We want the strain along [100] under uniaxial stress at which Sc2Al2InN5 (Immm) has a volume per atom of 10.758 Å³, within 0.020 Å³. To find it, runs are made with r2SCAN in VASP. The choice of settings is limited to -3, -1.5, 0, +1.5 and +3 %, and no further values can be calculated.

The search starts at 0 %. The result there is 10.575 Å³.

The current value is too low. It is known that stretching a crystal usually gives it more volume, so the appropriate next step is +3 %, for which the value is 10.768 Å³. The value lies inside the tolerance, so the search finishes with two runs.